We sought the strain along [100] under uniaxial stress at which the volume per atom of RuSn2 (I4/mcm) reaches 19.10 Å³, within 0.01 Å³, using PBEsol calculations in VASP 6.6.1. The calculations are limited to -2.4, -1.6, -0.8 and 0 %.

A first calculation at 0 % yielded 19.23 Å³. So far the result is too high. It is known that stretching a crystal usually gives it more volume. The search therefore moves to -0.8 %. There the value is 19.16 Å³. From the last two runs, a linear estimate puts the target at about -1.49 %. The run at the nearest setting, -1.6 %, yielded 19.10 Å³. This lies within the tolerance of the target value. No further runs are needed.